Matching an electron affinity specification within films that contain oxygen

Using VASP with revTPSS, 14 films that contain oxygen are screened one at a time for an electron affinity of 2.771 eV, within 0.200 eV. Before these calculations, all structures were relaxed using r2SCAN. Earlier calculations give the band gap for every candidate, as listed below.

```
candidate     crystal structure    film  band gap (eV)
MgSiO3(0001)                R-3   9.1 Å            4.1
SnO2(001)              P4_2/mnm   6.4 Å            1.0
ScTaO4(010)                 P-1  10.2 Å            2.5
V2O5(010)                  Pmmn  17.5 Å            1.1
GeSnO4(100)             P-42_1m   9.2 Å            1.9
TaRhO4(110)              I4_1md   7.1 Å            0.6
ZrHfO4(010)                  Pc  10.5 Å            4.2
HfSiO4(100)             P-42_1m   6.7 Å            3.7
GeO2(001)                rutile   5.8 Å            2.6
Al2O3(001)                 C2/m  10.9 Å            3.0
KNO3(11-20)                 R3m  11.0 Å            3.3
Y2Si2O7(010)             P2_1/c  16.2 Å            4.5
ZrO2(100)              P4_2/nmc   7.2 Å            3.6
Sr2PdO3(010)               Immm   8.0 Å            0.2
```

Guided by earlier results for films that contain oxygen, where a larger band gap mostly came with a smaller electron affinity, the search picks candidates accordingly.

A first calculation for SnO2(001) returns 5.810 eV. Too high. Moving to a larger band gap, the next candidate is ZrO2(100) (3.6 eV), which gives 2.243 eV. Drawing a straight line through the last two points places the target near a band gap of 3.2 eV. KNO3(11-20) (3.3 eV) is nearest among those left and gives 2.748 eV. That matches the target of 2.771 eV, and the search ends after three runs.